Calculations (PBE, VASP) are used to find at which share of Bi replaced by As the mean nearest-neighbour distance of AlGaBiSb (R3m) equals 2.72 Å, to within 0.01 Å. Only the settings 0, 33.3, 66.7 and 100 % are available for calculation.

At 100 %, 2.54 Å is obtained. Since the first run, at the outermost setting, came out too low, the search is confined to the settings on one side of it. The next run, at 66.7 %, gave 2.58 Å. Right direction, too short a step. A run further on, at 33.3 %, gives 2.63 Å. Further in the same direction, at 0 %, a value of 2.72 Å is found. The value is within the tolerance, and the search was stopped here, after four runs.